Biaxial strain in the (001) plane and the mean nearest-neighbour distance of HfSnO4 (Cmmm)

This section asks one question. What biaxial strain in the (001) plane gives HfSnO4 (Cmmm) a mean nearest-neighbour distance of 2.0948 Å, within 0.0003 Å? Runs with PBE in CP2K settle it. We can compute results at 0, +1, +2 and +3 %, and at no other setting.

At 0 %, the first run yields 2.0877 Å. The value so far is too low. It is known that stretching a crystal usually moves its atoms apart. The next run therefore used +2 % and gave 2.0949 Å. This matches the target within the tolerance, so the search ends after two runs. Interpolation between the runs puts an exact value of 2.0948 Å near +1.97 %.